Using VASP with PBEsol, we search for the biaxial strain in the (0001) plane that brings the in-plane stress of Al2GaInO6 (R3) to 6.7 GPa within 0.7 GPa. Calculations are available only at -1.5, -0.75, +0.75 and +1.5 %.

A first calculation at +0.75 % returns 3.4 GPa. The value obtained so far is too low. It is known that more stretching needs more tensile stress, so the search moves to +1.5 % and obtains 6.6 GPa. The result is close enough to the target of 6.7 GPa, so no further runs are needed.